# A target effective hole mass among crystals that contain selenium

Among 8 crystals that contain selenium I want to find one with an effective hole mass of 0.425 mₑ, within 0.020 mₑ. The effective hole mass is computed with AM05 in VASP for one candidate after another. Before these calculations, the structures had been relaxed with another method, namely r2SCAN.

The table below lists the minimum direct gap of every candidate, taken from earlier calculations.

| candidate | structure | minimum direct gap (eV) |
|---|---|---|
| ZnCdSe2 | P-4m2 | 0.77 |
| La2ScAlSe6 | Fm-3m | 0.81 |
| Sr2Au2SeSF2 | P4mm | 0.33 |
| CaSeO4 | I4_1/a | 3.68 |
| Ga2HgSe4 | I-4 | 0.98 |
| Sr2Cu2SeSF2 | P4mm | 1.39 |
| MgCd5Te4Se2 | P3m1 | 0.45 |
| Al3CuP2Se2 | P-4m2 | 0.97 |

I rely on a pattern seen earlier for crystals that contain selenium: those with a larger minimum direct gap mostly show a larger effective hole mass.

Starting with CaSeO4, I get 6.441 mₑ. That is too high, so I turn to a crystal with a smaller minimum direct gap: ZnCdSe2, at 0.77 eV. It gives 0.180 mₑ. A straight line through the last two results puts the target at a minimum direct gap of about 0.88 eV. Of the crystals left, La2ScAlSe6 comes nearest, at 0.81 eV, and it gives 0.407 mₑ. The result lies within the tolerance of the target, which makes this the crystal I wanted.